Choosing the share of Te replaced by S that gives HgTe (zinc blende) a wanted longitudinal speed of sound

The question is at which share of Te replaced by S the longitudinal speed of sound of HgTe (zinc blende) reaches 2.89 km/s, within 0.04 km/s. Calculations with Stillinger-Weber in LAMMPS 22 Jul 2025 answer it. Runs can be carried out at 0, 25, 50, 75 and 100 % and at no other settings.

The first setting tried is 0 %. The calculation gives 2.76 km/s. The first run was made at a setting at one end of the range, and its value was too low, so only settings on one side remain. The next run therefore uses 50 %, which gives 3.02 km/s.

A straight line through the last two runs reaches the target at about 25 %. The nearest available setting is 25 %. It gives 2.92 km/s. This is within the tolerance of the target. The search stops here.